Screening crystals that contain lead by mean nearest-neighbour distance

I searched 12 crystals that contain lead for a mean nearest-neighbour distance of 2.585 Å, allowing 0.030 Å. The calculations were made with PET-MAD-S 1.6 in UPET 0.3.1, one candidate after another.

For all candidates the mean atomic mass was already available, as follows:

```
candidate	structure	mean atomic mass (u)
PdPb2	I4/mcm	173.6
ZnCu2PbS4	Ama2	66.0
Cd2PbF6	I4/mmm	60.7
CsRbPb2F6	P4/mmm	74.7
K2SnPbF6	P4/mmm	51.8
SnPb3Te2Se2	R3m	144.2
BaPbO3	cubic perovskite	78.5
HfPb2Se4	I4/mmm	129.8
Rb2PbO3	Cmc2_1	71.0
Pb2Se3S	Fmm2	113.9
Si6GePb	P3m1	56.0
Si5PbC6	Cm	35.0
```

In earlier results for crystals that contain lead, the mean atomic masses and mean nearest-neighbour distances mostly rise together, a higher mean atomic mass going with a larger mean nearest-neighbour distance. I used this when choosing among the candidates.

The first calculation, for PdPb2, gave 2.970 Å.

That is too high, so I took a crystal with a lower mean atomic mass next: HfPb2Se4, with a mean atomic mass of 129.8 u. It gave 2.672 Å.

Joining the last two results by a straight line suggests a mean atomic mass of about 117.0 u. I took Pb2Se3S (113.9 u), the nearest of those left, and obtained 2.600 Å.

This result, 2.600 Å for Pb2Se3S, is within the tolerance, so the search ended after three runs.